Question: which biaxial strain in the (001) plane brings the minimum direct gap of Mg2ZnCdS4 (I-42m) to 2.13 eV, within 0.01 eV? Method: PBE in Quantum ESPRESSO 7.5. Runs are available only at -2.4, -1.2, 0, +1.2 and +2.4 %.

First run: 2.27 eV at 0 %.

The value is above the target. A second run at −1.2 % is needed to find the direction. It gives 2.28 eV.

That step was in the wrong direction. A run at +2.4 %, on the opposite side, gives 2.13 eV.

The result meets the target within the tolerance. No further runs are needed.